Using r2SCAN+D3(BJ) in VASP, we search for the share of Bi replaced by As that gives AlGaBiSb (R3m) a band gap of 0.270 eV, within 0.030 eV. The crystal structures had been relaxed with PBE before these calculations. At settings other than 0, 33.3, 66.7 and 100 %, no runs could be done.

Starting at 66.7 % gives a value of 0.637 eV.

The value is too high. Since a single run does not show the direction, a second run follows at 100 %, giving 0.678 eV.

Because the last step went the wrong way, the next run is at 0 % instead. The result is 0.000 eV.

From a straight line through the last two runs, the target should be reached near 40 %. The run at 33.3 %, the nearest available setting, gives 0.274 eV.

The result lies close enough to 0.270 eV to count as a match, and the search stopped here.